**Selecting a crystal with a target density from crystals of space group P6_3/mmc**

The question addressed here is which of 13 crystals of space group P6_3/mmc has a density of 9.13 g/cm³, within 0.30 g/cm³. The density is calculated with PBEsol in VASP 6.6.1 for one candidate at a time. The mean atomic mass of each candidate is already known and is listed in the table below.

```
candidate	mean atomic mass (u)
PbTe	167.40
Ti3Si	42.92
Ti2AlC	33.68
Pt2B	133.66
Fe2Ge	61.44
Ti3GeC2	40.04
La	138.91
SbS2	61.96
Nb2AlC	56.20
K	39.10
Cu	63.55
AlCu3	54.41
H	1.01
```

Earlier results for crystals of space group P6_3/mmc show that those with a higher mean atomic mass mostly have a higher density, and this trend guides the choice of candidates. Starting with Ti3GeC2, the calculation gives a density of 5.55 g/cm³. The result is too low, so a candidate with a higher mean atomic mass is needed, and SbS2, at 61.96 u, gives 4.75 g/cm³. The outcome for SbS2 goes against the rule of thumb, since it lies further from the target, and so the mean atomic mass cannot be all that matters. The search carries on. With the value too low, the next choice is Pt2B, which has a higher mean atomic mass of 133.66 u and gives 17.68 g/cm³. Because the value exceeds the target, Cu is tried next, since its mean atomic mass of 63.55 u is lower. It returns 9.30 g/cm³. This crystal thus meets the target of 9.13 g/cm³, which concludes the search.